## Finding the strain along [11-20] under uniaxial stress at which SiC (P6_3mc) reaches a set volume per atom

At which strain along [11-20] under uniaxial stress does the volume per atom of SiC (P6_3mc) reach 10.495 Å³, within 0.010 Å³? We answer this with PBEsol calculations in VASP. Only the settings -2, -1, 0, +1 and +2 % are available, so the search is limited to these values.

First setting: 0 %. Result: 10.351 Å³.

The current value is too low. From physics, stretching a crystal usually gives it more volume. That points us to +2 %, and the run gives 10.493 Å³. That is within the tolerance, and the search ends after two runs.